Among 11 films that contain silicon, one with a work function of 3.34 eV is wanted, to within 0.04 eV. The work function is obtained for each candidate in turn with r2SCAN+D3(BJ), using the unnamed code.

The following table lists the mean nearest-neighbour distance of the candidates, drawn from calculations carried out earlier.

\begin{tabular}{lrrr}
\hline
candidate & crystal structure & film & mean nearest-neighbour distance (Å) \\
\hline
W2MoSi6(001) & C222 & 13.2 Å & 2.49 \\
ScCuSi(10-10) & – & 11 Å, Sc at the surface & 2.53 \\
Zr2SiGe(100) & Pmn2\_1 & 5.7 Å & 2.59 \\
MoSi2(11-20) & P6\_222 & 3.8 Å & 2.47 \\
MgSc2Cu3Si3(10-10) & – & 11 Å, Mg at the surface & 2.53 \\
WSi2(0001) & P6\_422 & 11.1 Å & 2.49 \\
SrSi2(001) & P4\_132 & 4.9 Å & 2.61 \\
ZrTiSi2(010) & Pmn2\_1 & 20.1 Å & 2.51 \\
TaAlSi(001) & – & 8 Å, Al at the surface & 2.66 \\
TaSi2(001) & – & 8 Å, Si at the surface & 2.53 \\
Zr3Si(110) & P4\_2/n & 7.7 Å & 2.75 \\
\hline
\end{tabular}

In earlier results for films that contain silicon, a smaller work function was mostly found where the mean nearest-neighbour distance was larger. This relation, limited to films that contain silicon, is used to select candidates.

Beginning with WSi2(0001), the result is 4.20 eV.

Since the result exceeds the target, SrSi2(001) is chosen next for its larger mean nearest-neighbour distance of 2.61 Å. Its value is 3.33 eV.

The search therefore ends here, after two runs, with this crystal as the answer.